# Which strain along [001] under uniaxial stress brings BeS (zinc blende) to the wanted volume per atom?

The task is to find the strain along [001] under uniaxial stress that brings the volume per atom of BeS (zinc blende) to 14.351 Å³, within 0.010 Å³. Calculations with PBE in VASP answer it. At present the workflow accepts just the settings -3, -2, -1 and 0 %.

We start at 0 % and get 14.500 Å³.

The result so far is too high. Since stretching a crystal usually gives it more volume, the search moves to -2 %, which gives 14.375 Å³.

The last step goes the right way but not far enough, so we continue to -3 %. It gives 14.316 Å³.

No setting meets the tolerance. The neighbouring settings -3 % and -2 % bracket 14.351 Å³, and -2 % comes closest with 14.375 Å³. Interpolating linearly between them puts the target at about -2.4 %.